Which of 10 crystals that contain nitrogen has a mean nearest-neighbour distance of 2.044 Å, within 0.020 Å? Candidates are calculated one at a time with PET-OMat-S in UPET 0.3.1. Each candidate is listed below with its known mean atomic mass.

| candidate | structure | mean atomic mass (u) |
|---|---|---|
| Al4Sb2PN | R3m | 50 |
| YInBN3 | I4mm | 43 |
| ScGa3In2N6 | Cm | 47 |
| BaPd2SbN | P4mm | 97 |
| Sc3AlIn2N6 | P31m | 40 |
| HfSi4GeN8 | Pm | 34 |
| ZrNbCN | Pmm2 | 53 |
| Hf2TiN3 | P2/m | 74 |
| ZnCd5W2N8 | P1 | 69 |
| Al2In6PN7 | Cm | 54 |

Earlier results for crystals that contain nitrogen show that those with a higher mean atomic mass mostly have a larger mean nearest-neighbour distance. This was used to guide the choice.

For the first candidate, ZrNbCN, the result is 2.246 Å.

The result is too high, so a crystal with a lower mean atomic mass is chosen next: Sc3AlIn2N6, with 40 u. It gives 2.038 Å.

With this result the search is complete: this crystal is the one required.